The aim here is to identify, among 9 crystals that contain arsenic, a crystal whose density equals 4.948 g/cm³ within 0.030 g/cm³. Candidates are calculated one after another with PET-OMAD-S+D3(BJ) in UPET.

The mean atomic mass of each candidate, already known, is listed in the following table.

```
candidate,mean atomic mass (u)
Al4Sb3As (P-43m),68.52
Al3InAs2N2 (C2),46.70
Ga2AsP (R3m),61.34
Al2In4B2Sb3As5 (Pm),79.67
Ga4In2As3P3 (Cm),68.85
In6SbAs3P2 (P31m),91.45
Ga5SbAs2P2 (Cm),68.22
ZnSiAs2 (I-42d),60.83
SbAsTe2Se (P2_1/m),106.17
```

Previous results for crystals that contain arsenic indicate that the density is mostly higher where the mean atomic mass is higher. This relation informs the selection. Al4Sb3As is calculated first and gives 4.274 g/cm³. To raise the result, the search moves to a higher mean atomic mass, selecting Al2In4B2Sb3As5 (79.67 u). The value obtained is 5.516 g/cm³. A straight line through the last two results places the target at a mean atomic mass of about 74.57 u. Of the remaining candidates, Ga4In2As3P3 comes closest, with 68.85 u, and gives 5.100 g/cm³. On the basis of the results obtained so far and the criterion that guided the search, the desired crystal would be expected to have a mean atomic mass between 68.52 u and 68.85 u. None of the remaining candidates falls within this interval, and the search therefore ends without a match. The closest result was that of Ga4In2As3P3, at 5.100 g/cm³.